Pressure needed to reach a target minimum direct gap for SiSn (P6_3mc)

Goal: find the pressure at which SiSn (P6_3mc) has a minimum direct gap of 0.817 eV within 0.010 eV, using r2SCAN calculations in VASP. Prior to these calculations, PBEsol was used to relax the structures. At settings other than 0, 2, 4, 6 and 8 GPa, no runs can be done.

With 0 GPa as the starting point, the value is 0.664 eV. Too low: that was the outcome of the first run, made at the end of the available range. With the search now confined to one side, 2 GPa is tried next and gives 0.746 eV. By a linear estimate, the target lies at about 3.7 GPa. Running at the nearest setting, 4 GPa, yields 0.819 eV. The target of 0.817 eV is met within the tolerance, and the search is complete after three runs.